### Locating a prescribed elastic constant C11 within a set of crystals that contain indium

The question is which of 13 crystals that contain indium has an elastic constant C11 of 143.9 GPa, to within 3.0 GPa. Candidates are calculated one after the other with PBEsol in SIESTA 5.4.2.

The starting point is the volume per atom of each candidate, taken from earlier calculations. The table lists them.

<table>
<tr><th>candidate</th><th>structure</th><th>volume per atom (Å³)</th></tr>
<tr><td>AlIn2P3</td><td>I-4m2</td><td>23.98</td></tr>
<tr><td>AlIn2Sb3</td><td>I-4m2</td><td>32.99</td></tr>
<tr><td>GaInSe2</td><td>P4/mmm</td><td>23.23</td></tr>
<tr><td>InCu3</td><td>Cu3Au type</td><td>13.81</td></tr>
<tr><td>InNiCuAg</td><td>F-43m</td><td>14.81</td></tr>
<tr><td>AgInTe2</td><td>I-42d</td><td>33.20</td></tr>
<tr><td>In3Pd</td><td>Cu3Au type</td><td>20.81</td></tr>
<tr><td>In2AsP</td><td>P-4m2</td><td>27.23</td></tr>
<tr><td>InAlSb2</td><td>P-4m2</td><td>32.20</td></tr>
<tr><td>In5As2N3</td><td>I-4m2</td><td>20.33</td></tr>
<tr><td>In2Cd</td><td>antifluorite</td><td>26.76</td></tr>
<tr><td>In3AsP2</td><td>P3m1</td><td>26.78</td></tr>
<tr><td>La3InB</td><td>Pm-3m</td><td>29.18</td></tr>
</table>

Among crystals that contain indium, a larger volume per atom mostly goes with a smaller value of the elastic constant C11, according to earlier results. The search uses this relation.

1. The first candidate is In3Pd. Its elastic constant C11 comes out as 94.5 GPa.
2. The result is below the target. Moving to a smaller volume per atom leads to InCu3, whose volume per atom is 13.81 Å³. The calculation gives 155.6 GPa.
3. Drawing a straight line through the two latest results gives a volume per atom of roughly 15.15 Å³. Among those left, InNiCuAg lies nearest, at 14.81 Å³. It yields 142.6 GPa.

This is the crystal that was looked for. No further candidate needs to be examined.